Our goal here is a volume per atom of 12.665 Å³ for InAlN2 (P3m1), within 0.020 Å³. We vary the pressure and calculate each setting with PBEsol in VASP 6.6.1. Here the calculations cover 0, 1.5, 3, 4.5 and 6 GPa and no other settings.

The first run, at 4.5 GPa, gives 12.563 Å³.

Right now we are too low. Here the physics helps: pressure lowers the volume per atom. That points us to 1.5 GPa, which gives 12.782 Å³.

A straight line through our last two results says about 3.1 GPa. We pick 3 GPa, the setting nearest to it, and get 12.670 Å³.

That falls inside the tolerance around the target, and we are done after three runs.